A lattice parameter a of 4.3446 Å, within 0.0300 Å, is the target of this search among 9 crystals of the CdI2 type that contain chlorine. For each candidate, the lattice parameter a is obtained from a separate rev-vdW-DF2 calculation in VASP 6.6.1. Before the search, the mean atomic mass of each candidate is already available, as shown in the following table.

```
candidate	mean atomic mass (u)
BeCl2	26.64
FeCl2	42.25
CoCl2	43.28
NiCl2	43.20
MgCl2	31.74
SnCl2	63.20
CdCl2	61.10
PbCl2	92.70
MnCl2	41.95
```

For crystals of the CdI2 type that contain chlorine, it is known from earlier results that a higher mean atomic mass is mostly accompanied by a larger lattice parameter a. This trend is used to select the next candidate. For MnCl2, the first candidate, the calculated lattice parameter a is 3.6605 Å. A higher mean atomic mass is sought in the next candidate because the last result lies below the target. This leads to PbCl2, with 92.70 u, which gives 4.3418 Å. With this result inside the tolerance, the crystal is identified as the one sought, after two runs.